The aim here is to find the pressure at which CoCuAg2 (Pmm2) attains a lattice parameter b of 4.39 Å, to within 0.01 Å. The lattice parameter b is computed with PBEsol in GPAW. No settings other than 0, 3, 6, 9 and 12 GPa were considered in the runs.

A first calculation at 0 GPa gives a value of 4.44 Å. The current value is too high, and the physics offers a clear guide here: pressure usually shortens the lattice parameters. Following this, the search turns to 3 GPa, where the value is 4.41 Å.

The last two runs, joined by a straight line, point to roughly 5.0 GPa. At 6 GPa, the closest setting available, the value is 4.39 Å. This meets the target of 4.39 Å within the tolerance, which concludes the search after three runs.